The search concerns 13 crystals that contain germanium. The aim is to find one with an effective electron mass of 0.7 mₑ ± 0.1 mₑ, calculating the candidates one at a time with PBE in CP2K. The geometries come from an earlier relaxation with PBEsol.

Values of the band gap from earlier calculations are given below for all candidates.

| candidate | structure | band gap (eV) |
|---|---|---|
| HfIn2GeO7 | Cm | 2.537 |
| Cs2GePbI2Br4 | I4/mmm | 0.623 |
| LaYGe2O7 | C2 | 3.973 |
| Zr3Ge3N8 | R3 | 2.266 |
| Zr3GeO8 | Cmmm | 2.312 |
| ZrHfSi2Ge4O16 | C2/m | 1.682 |
| Si3GeO8 | C2 | 4.852 |
| Li4Ti2SiGeO10 | P-4m2 | 3.519 |
| MgGeN2 | Pna2_1 | 2.861 |
| SiGe2Sn3N8 | Pm | 1.168 |
| Zr2HfGeO8 | P-4m2 | 1.103 |
| Hf2GeSnO8 | I-4m2 | 3.287 |
| Si3GeO8 | P-4 | 5.606 |

For crystals that contain germanium, earlier results indicate that the effective electron mass is mostly larger where the band gap is larger. This serves as a guide.

The first candidate is ZrHfSi2Ge4O16. Its effective electron mass comes out as 0.4 mₑ. The value lies below the target. Next comes Zr3GeO8, which has a larger band gap, namely 2.312 eV, and gives 0.7 mₑ. The target was 0.7 mₑ. This crystal meets it within the tolerance, so the search stops here.